We search 14 single layers for an electron affinity of 5.2 eV. The tolerance is 0.1 eV. Candidates are calculated one at a time with SCAN in VASP. The crystal structures were relaxed beforehand with r2SCAN+D3(BJ).

The band gap of every candidate is known from earlier calculations. Here they are.

```
candidate,band gap (eV)
PbI2,2.844
HgPbTe2,0.435
InSe,1.917
Bi2S3,1.345
WS2,1.926
HfPt2S6,1.884
BiSb3Te3Se3,0.647
MgAl2H8,5.362
GeSn2Se6,0.620
In2SeS,2.058
Zr2PtSnS8,1.288
ZnCdBr2Cl2,4.159
Bi2Sb2Te5S,0.730
CdMoTeO6,3.530
```

Among single layers, a larger band gap mostly goes with a smaller electron affinity. Earlier results show this. It guides which candidate to try next.

First candidate: Zr2PtSnS8, with an electron affinity of 5.4 eV. Above the target, so we move to a larger band gap. HfPt2S6 (1.884 eV) yields 4.6 eV. The linear estimate from the last two results is a band gap of about 1.437 eV. Among the remaining candidates, Bi2S3 is nearest, with 1.345 eV. The result is 5.3 eV. This is the crystal we were looking for. Its result matches the target, 5.2 eV.